Task: find the biaxial strain in the (0001) plane at which MgGeN2 (R-3m) has a minimum direct gap of 3.58 eV, within 0.04 eV. The runs use r2SCAN in the unnamed code. The structures come from an earlier relaxation with PBEsol. The available settings are -2, -1, 0, +1 and +2 %, and no others.

At 0 %, the first run gives 3.47 eV. The value is below the target. The direction is not yet known. A second run at -1 % gives 3.59 eV. This is within the tolerance of the target value. We stop here after two runs. Between the runs, the value would be exactly 3.58 eV at about -0.92 %.